# Finding the biaxial strain in the (001) plane that gives ZrTiTa2N4 (Pmm2) a chosen density

To find the biaxial strain in the (001) plane for which the density of ZrTiTa2N4 (Pmm2) is 10.62 g/cm³ (within 0.03 g/cm³), I ran a series of r2SCAN calculations in VASP 6.6.1. Only -2, -1, 0, +1 and +2 % can be used as settings.

The first run, at 0 %, gives 10.77 g/cm³. I found the value to be too high. As stretching a crystal usually lowers its density, the next setting to try was +2 %, and it gave 10.47 g/cm³. A linear estimate from the last two points gives about +1.0 %, so I chose the nearest available setting, +1 %. This yields 10.62 g/cm³. This falls within the tolerance, which ends the search after three runs.